**Finding the right pressure for the density of HfNb2N3 (P4/mmm)**

We looked for the pressure that brings the density of HfNb2N3 (P4/mmm) to 10.56 g/cm³, with a tolerance of 0.01 g/cm³, using PET-OMAD-S in UPET. The calculations could be done at 0, 1.5, 3, 4.5 and 6 GPa only.

We started at 0 GPa and got 10.39 g/cm³. So far the value is too low. We know that pressure raises the density, so the next step was 1.5 GPa, which gave 10.44 g/cm³.

From a straight line through the last two runs we expect the target at about 5.1 GPa. The nearest setting is 4.5 GPa, giving 10.55 g/cm³. That lies within the tolerance of the target, so no more runs are needed.